**Matching a desired band gap within a set of crystals that contain gallium**

To find a crystal among 9 crystals that contain gallium whose band gap is 0.52 eV, within 0.06 eV, we run PBE calculations in CP2K for one candidate at a time. The geometries used here come from an earlier relaxation with PBEsol.

We already know the mean atomic mass of every candidate, as the table below shows.

| candidate | structure | mean atomic mass (u) |
|---|---|---|
| NbGaO4 | Cmmm | 38 |
| GaInCdO4 | R3m | 52 |
| La2TiGaO6 | R-3 | 49 |
| GaPt2Sb | Pmn2_1 | 145 |
| ScGa3O6 | R3 | 35 |
| Al3GaSbAs3 | Ima2 | 62 |
| Ga3P2N | Imm2 | 48 |
| Ga3InBi2N6 | P31m | 69 |
| Ga3In2As3N2 | C2 | 69 |

Earlier results for crystals that contain gallium show that those with a higher mean atomic mass mostly have a smaller band gap. This guides the choice of the next candidate. The first candidate is Ga3In2As3N2, and its band gap comes out as 0.00 eV. This is too low, so we turn to a crystal with a lower mean atomic mass: GaInCdO4, with 52 u. It gives 0.71 eV. Joining the two most recent results by a straight line, the target should lie at a mean atomic mass of roughly 57 u. We therefore try Al3GaSbAs3 (62 u) and obtain 0.53 eV. It matches the target of 0.52 eV, and the search stops with this crystal.